Mean nearest-neighbour distance of Co2NiCu (Imm2) as a function of shear strain between [100] and [010]

The question is this. At what shear strain between [100] and [010] does the mean nearest-neighbour distance of Co2NiCu (Imm2) reach 2.481 Å, within 0.001 Å? We answer it with MACE-MPA-0 calculations in MACE 0.3.16. Runs are only possible at 0, +1.2, +2.4 and +3.6 %.

To begin, we take 0 %. This yields 2.492 Å. The first setting was the outermost one available. Its value was too high. So the remaining choices all lie on one side. We try +1.2 % next and obtain 2.490 Å. That step went the right way but not far enough. We go further, to +2.4 %. This gives 2.481 Å. This is within the tolerance, so the search ends.